Finding the biaxial strain in the (010) plane that gives Si2N2O (Cmc2_1) the wanted band gap

The goal is a band gap of 5.6 eV for Si2N2O (Cmc2_1), within 0.1 eV. We change the biaxial strain in the (010) plane and calculate the band gap with PBE, using SIESTA. You can run the calculation at -1.2, 0, +1.2 and +2.4 %, but at no other setting.

Run 1 is at 0 %. We get 5.3 eV. The value is too low. We do not yet know the direction. A second run at -1.2 % gives 5.5 eV. We are close enough to 5.6 eV now, so we stop. In total we made two runs.